**Screening of crystals of space group Pm that contain sulfur for a target density**

Among 12 crystals of space group Pm that contain sulfur, a crystal with a density of 4.4 g/cm³, within 0.1 g/cm³, was sought. The density was calculated for one candidate at a time with PBEsol in GPAW. The mean atomic mass of each candidate, known beforehand, is listed below.

| candidate | mean atomic mass (u) |
|---|---|
| Ge2TeS | 76 |
| Pb2SeSO6 | 62 |
| LaLu4Sc3S12 | 68 |
| Zr3HfS8 | 59 |
| Ge6Te2Se3S | 80 |
| Cd4SeS3 | 78 |
| Al2GaInSeS5 | 48 |
| Cd3HgTe3S | 119 |
| MgZn3SeS3 | 49 |
| GeSnS2 | 64 |
| Sn6Te2Se3S | 103 |
| La3Lu4ScS12 | 77 |

For crystals of space group Pm that contain sulfur, earlier results indicate that the density tends to be higher when the mean atomic mass is higher. This was used to select the next candidate.

Starting with Ge2TeS, the density comes out as 5.3 g/cm³. The value lies above the target. Zr3HfS8, whose mean atomic mass is lower at 59 u, was calculated next and gives 5.0 g/cm³. Since the value exceeds the target, Al2GaInSeS5 was taken next because of its lower mean atomic mass of 48 u. The result is 3.4 g/cm³. From a straight line through the previous two results, the target corresponds to a mean atomic mass of about 55 u. MgZn3SeS3, at 49 u, is nearest among those left. Its result is 4.0 g/cm³. The search ended without a match. From the results obtained and the selection rule, the target crystal is expected to have a mean atomic mass between 49 u and 59 u, but none of the untried candidates falls in this interval. The closest value was obtained for MgZn3SeS3, at 4.0 g/cm³.